The task is to find, among 8 crystals of space group P2/m that contain arsenic, a crystal whose Young's modulus is 122 GPa within 3 GPa. Each candidate is computed in turn with PET-OMat-S in UPET.

The formation energy of each candidate is known from earlier calculations and is listed in the table below.

| candidate | formation energy (eV/atom) |
|---|---|
| RbMg4ScAs4 | -0.663 |
| NaScZn4As4 | -0.473 |
| BaNiPdAs2 | -0.681 |
| Cr3RuAs4 | -0.141 |
| Cr3CoAs4 | -0.154 |
| Cr3FeAs4 | -0.135 |
| NbMoAs4 | -0.363 |
| CrMoAs4 | -0.048 |

Here we rely on earlier results for crystals of space group P2/m that contain arsenic, in which a higher formation energy mostly goes together with a higher Young's modulus.

For Cr3RuAs4, the first candidate, the result is 127 GPa.

Too high, then. Next is Cr3CoAs4, whose formation energy of -0.154 eV/atom is lower, and it yields 120 GPa.

Here we have found the crystal in question, and no further run is needed.